# Selecting a crystal with a target density of states near the Fermi level from crystals that contain molybdenum

We searched 13 crystals that contain molybdenum for a crystal whose density of states near the Fermi level equals 0.591 states/eV per atom to within 0.020 states/eV per atom, calculating one candidate at a time with HSE06 in the unnamed plane-wave code. These calculations were performed on structures previously relaxed with PBEsol.

The search was guided by the known mean atomic mass of each candidate, given in the table below.

| candidate | structure | mean atomic mass (u) |
|---|---|---|
| PtIrMo6 | Pm-3 | 120.4 |
| TiVMo2N4 | P3m1 | 43.3 |
| VMoN2 | Pnnm | 43.7 |
| W3MoN4 | P3m1 | 87.9 |
| Al2PtMo | P4/mmm | 86.2 |
| TiMo3N4 | P-6m2 | 49.0 |
| Nb2Mo3N5 | P-6m2 | 54.4 |
| AgPtMo6 | Pm-3 | 109.8 |
| TiMoN2 | Pnnm | 43.0 |
| HfMoN2 | Pnnm | 75.6 |
| Ta3MoN2 | P3m1 | 111.1 |
| Nb7Mo | I4/mmm | 93.3 |
| Zr2Mo3N5 | P-6m2 | 54.0 |

Among crystals that contain molybdenum, earlier results showed that the density of states near the Fermi level was mostly higher where the mean atomic mass was higher, and candidates were chosen accordingly.

The initial candidate, HfMoN2, gave a density of states near the Fermi level of 0.328 states/eV per atom. The next candidate, AgPtMo6, was chosen for its higher mean atomic mass of 109.8 u, because the previous value was too low. It gave 0.580 states/eV per atom. This matched the target of 0.591 states/eV per atom within the tolerance, so this crystal was the one being looked for.